# Setting the minimum direct gap of Cd4Te3Se (R3m) through the choice of thickness of a film with (11-20) faces

We want the thickness of a film with (11-20) faces at which Cd4Te3Se (R3m) has a minimum direct gap of 1.394 eV, to within 0.040 eV. The runs use PBE in VASP 6.6.1. The available settings are 4.6, 6.9, 9.2 and 11.5 Å. There are no runs at any other setting.

The first run is at 4.6 Å and gives 1.903 eV. Too high at an extreme setting means the search can only move one way. The next run uses 9.2 Å and returns 1.319 eV. The target is bracketed by 4.6 Å and 9.2 Å. The run at 6.9 Å, between them, gives 1.414 eV. Inside the tolerance. The search finishes after three runs.